Question: which of 9 crystals of space group Imm2 has a band gap of 1.5 eV, within 0.1 eV? The band gap is calculated with TM in VASP, one candidate at a time.

For all candidates, the mean atomic mass is already available:

```
candidate  mean atomic mass (u)
AlGa2N3                      35
Al2GaAs2P                    51
ZrHfTiN3                     60
Li2SiTe3                     71
AlB2N3                       15
Al2GaBi2P                    95
ZrTiNbN3                     46
Li2SnTe3                     86
Al2GaSb2P                    66
```

The choice uses a trend from earlier results for crystals of space group Imm2: where the mean atomic mass is higher, the band gap is mostly smaller. The search starts with ZrHfTiN3, which gives 0.0 eV. The value falls short of the target, so the choice moves to a lower mean atomic mass. AlB2N3 (15 u) gives 3.0 eV. The last two results give a linear estimate of about 38 u for the mean atomic mass. Among the rest, AlGa2N3 (35 u) is nearest. It gives 2.5 eV. To lower the result, the next crystal has a higher mean atomic mass: Al2GaAs2P, 51 u, giving 1.4 eV. That is the crystal we were looking for, found after four runs.